This report follows a search among 11 crystals that contain carbon. The target is a Young's modulus of 194.9 GPa within 10.0 GPa, and we calculate each candidate with PET-OMat-S in UPET 0.3.1.

The table shows the formation energy of every candidate, taken from earlier calculations.

| candidate | formation energy (eV/atom) |
|---|---|
| Mn6GaInC2 (R-3m) | -0.11 |
| CdSiTeC (R3m) | 0.60 |
| ZrTaC (P3m1) | -0.59 |
| HfCrAlC (P6_3mc) | -0.40 |
| La3InC (Pm-3m) | -0.36 |
| Rb4PdPtC4 (P-3m1) | -0.08 |
| ZrV2C (Cmcm) | -0.33 |
| HfCrCN (P3m1) | -0.51 |
| TaWCN (P4/mmm) | -0.24 |
| Na2Zn2SeC (P4mm) | -0.03 |
| ZrHf5CN5 (Cm) | -1.70 |

Earlier results for crystals that contain carbon show that those with a higher formation energy mostly have a lower Young's modulus, and this guides the choice. The first candidate is CdSiTeC, and its Young's modulus comes out at 44.2 GPa. To bring the value up, we take Na2Zn2SeC, a crystal with a lower formation energy of -0.03 eV/atom. The result is 35.8 GPa. This time the rule of thumb fails: Na2Zn2SeC moves the result away from the target. We keep in mind that formation energy is not all that counts and go on. We are below the target and move to a lower formation energy: ZrTaC, at -0.59 eV/atom, yields 189.6 GPa. ZrTaC meets the target with 189.6 GPa, after three runs.